# A search of crystals of space group Pnnm for a given band gap

The target is a band gap of 0.9 eV, within 0.2 eV. The candidates are 13 crystals of space group Pnnm. They are calculated one after the other with LDA (VWN) in FLEUR. These calculations start from structures already relaxed with PBEsol. Each candidate's mean atomic mass is already available. The table shows it:

```
candidate  mean atomic mass (u)
SrCl2                     52.84
NiAs2                     69.51
CrSb2                     98.51
WSb2                     142.45
RuSb2                    114.86
FeTe2                    103.68
InS                       73.44
FeAs2                     68.56
CaCl2                     36.99
FeS2                      39.99
FeSe2                     71.26
CdCl2                     61.10
MoSb2                    113.16
```

The choice is guided by earlier results. For crystals of space group Pnnm, a higher mean atomic mass mostly means a smaller band gap.

The search begins with FeTe2. The result is 0.0 eV. Below target. We move to a lower mean atomic mass and calculate CrSb2, at 98.51 u. This gives 0.0 eV. This is too low. The next candidate should have a lower mean atomic mass. InS, at 73.44 u, gives 0.7 eV. Its result lies within the tolerance of the target value, 0.9 eV. This crystal is the one sought.